The question is which share of Te replaced by Se brings the density of CdTe (zinc blende) to 5.55 g/cm³, within 0.01 g/cm³. It is answered with PBE+D3(BJ) in CP2K. Values are available at 0, 25, 50, 75 and 100 %. Other settings have no entries.

Run 1 is at 25 %. The result is 5.64 g/cm³. This is too high. One run does not show which way to go, so a second run is made at 50 %. It gives 5.60 g/cm³. The last two runs give a linear estimate of about 81 %. The next run is at 75 %, the nearest available setting. It gives 5.55 g/cm³. This is within the tolerance. The search ends here.